# Target band gap among crystals that contain indium

Which of 9 crystals that contain indium has a band gap of 0.727 eV, within 0.080 eV? The band gap is calculated with LAK in VASP, one candidate at a time.

Earlier calculations give the volume per atom of each candidate:

| candidate | structure | volume per atom (Å³) |
|---|---|---|
| InC | wurtzite | 17.696 |
| AlGaIn4As6 | Cm | 27.779 |
| Al3InAs4 | P-43m | 24.997 |
| AlIn3Sb4 | Pm | 35.699 |
| AlGaIn2As4 | P3m1 | 26.794 |
| Al2Ga3InN6 | P31m | 11.916 |
| GaIn3N4 | R-3m | 12.130 |
| In3BAs2P2 | Pmm2 | 23.848 |
| Sc2Ga2InN5 | R-3m | 11.120 |

Among crystals that contain indium, a larger volume per atom has mostly gone with a smaller band gap in earlier results, and the choice follows this.

For InC, tried first, the band gap comes out at 0.000 eV.

Too low, hence Sc2Ga2InN5, with volume per atom 11.120 Å³, which is smaller. It gives 2.259 eV.

Above the target, so a larger volume per atom is needed: GaIn3N4, at 12.130 Å³, gives 0.870 eV.

No remaining candidate lies in the required volume per atom window of 12.130 Å³ to 17.696 Å³, which follows from the results and the rule that guided the search. The search therefore stops here, after three runs. Closest was GaIn3N4, at 0.870 eV.